A density of states near the Fermi level of 0.824 states/eV per atom is wanted, within 0.020 states/eV per atom. The candidates are 14 films with (001) faces that contain tantalum. Each is calculated in turn, with PBEsol in VASP. Earlier work provides mean nearest-neighbour distance for each candidate, as listed in the following table.

| candidate | crystal structure | film | mean nearest-neighbour distance (Å) |
|---|---|---|---|
| Ta2WSi6(001) | C222 | 13.1 Å | 2.54 |
| TaReW(001) | – | 14 Å, Re at the surface | 2.66 |
| TaW6(001) | C2/m | 14.0 Å | 2.67 |
| TaNb2C3(001) | I4/mmm | 20.0 Å | 2.18 |
| TiTa2C3(001) | I4/mmm | 13.2 Å | 2.13 |
| TiTa2N3(001) | I4/mmm | 13.0 Å | 2.12 |
| TaNbW(001) | – | 10 Å, Ta at the surface | 2.72 |
| TaWMoSi6(001) | – | 10 Å, Ta at the surface | 2.59 |
| HfTa2Si6(001) | C222 | 13.3 Å | 2.58 |
| Ta(001) | bcc | 10.0 Å | 2.77 |
| Ta3V2C5(001) | – | 11 Å, V at the surface | 2.10 |
| Hf3Ta2Si10(001) | – | 9 Å, Ta at the surface | 2.51 |
| Ta3Nb2C5(001) | – | 11 Å, Nb at the surface | 2.17 |
| ZrTaC2(001) | – | 9 Å, Zr at the surface | 2.21 |

The choice is guided by earlier results for films with (001) faces that contain tantalum. In these, a larger mean nearest-neighbour distance mostly went with a higher density of states near the Fermi level. The first choice is TiTa2C3(001), with a result of 0.324 states/eV per atom. Too low a value is found. Next comes TaW6(001), whose mean nearest-neighbour distance is larger, at 2.67 Å. The result is 0.580 states/eV per atom. The value is too low. The next candidate, Ta(001), has a larger mean nearest-neighbour distance (2.77 Å). For it, 0.824 states/eV per atom is obtained. With this crystal, the search is complete after three runs.